## Which of the crystals that contain indium has the minimum direct gap we want

Among 15 crystals that contain indium, we want the one that reaches a minimum direct gap of 4.24 eV, within 0.10 eV. We compute the minimum direct gap with PBE0@PBE in GPAW, one crystal after another. The geometry comes from another method: we relax each crystal structure with r2SCAN before computing anything else. Here is the mean atomic mass for all the candidates, known before we begin:

| candidate | structure | mean atomic mass (u) |
|---|---|---|
| In6AsP5 | C222 | 77 |
| LiInS2 | I-42d | 46 |
| Al3InAs4 | Pm | 62 |
| Y2GaInO6 | R3 | 46 |
| AlIn2N3 | Imm2 | 50 |
| AlInO3 | Imma | 38 |
| InAgSeS | I2_12_12_1 | 83 |
| In2O3 | Pbcn | 56 |
| Ga3In2B3N8 | Pm | 36 |
| Al3InP4 | Pm | 40 |
| AlGa2InAs4 | Pm | 73 |
| Al2GaInN4 | Cm | 37 |
| YGa2InN4 | I-4 | 50 |
| In3BN4 | Pm | 51 |
| AlIn3P4 | P-43m | 62 |

If we look at earlier results for crystals that contain indium, a higher mean atomic mass mostly comes with a smaller minimum direct gap. We choose the next candidate with that in mind.

First up is In6AsP5. It comes out at 1.63 eV. The result is below the target, so we go for a lower mean atomic mass. With AlInO3, at 38 u, we get 4.18 eV. With 4.18 eV, AlInO3 meets the target of 4.24 eV, and we stop.